Search among crystals that contain indium for a wanted volume per atom

Target volume per atom 17.941 Å³, tolerance 0.500 Å³, among 10 crystals that contain indium. Calculations one candidate at a time, PBEsol in the unnamed code.

Known in advance for all candidates: the mean atomic mass.

| candidate | structure | mean atomic mass (u) |
|---|---|---|
| InWO3 | cubic perovskite | 69.3 |
| InAu | R-3m | 155.9 |
| In2TeS4 | I4/m | 69.4 |
| In3SbAsP | Pmm2 | 95.4 |
| InAgO | Cmme | 79.6 |
| ZnInAsTe | R3m | 95.7 |
| In3Ag5O4 | Cm | 79.0 |
| In5Sb4As | R3m | 113.6 |
| AlIn4Sb2As3 | Cm | 95.5 |
| InSn | R-3m | 116.8 |

Guide for the search: in crystals that contain indium, earlier results pair a higher mean atomic mass mostly with a larger volume per atom.

1. Run 1: In5Sb4As. Result 33.313 Å³.
2. The result is too high. The next candidate is InWO3, with a lower mean atomic mass of 69.3 u. It gives 12.435 Å³.
3. From a linear estimate the target lies at a mean atomic mass of about 81.0 u. InAgO, with 79.6 u, comes nearest of those left and gives 17.971 Å³.

This crystal is the one sought. Search complete.